This section finds, by PBE calculations in the unnamed code, the biaxial strain in the (11-20) plane at which the volume per atom of Ru6WMo (P-6m2) comes within 0.03 Å³ of 13.64 Å³. Calculations are available only at -4.5, -3, -1.5 and 0 %.

At -1.5 %, the calculation yields 14.01 Å³.

It is known that stretching a crystal usually gives it more volume. As the value so far is too high, the search continued with -3 %. The result was 13.79 Å³.

A straight line through the last two results puts the target near -4.0 %. At -4.5 %, the nearest setting available, the value is 13.63 Å³.

This is within the tolerance of the target, and the search ends.

Below, each run described above appears in the order it was made.

| strain (%) | volume per atom (Å³) |
|---|---|
| -1.5 | 14.01 |
| -3 | 13.79 |
| -4.5 | 13.63 |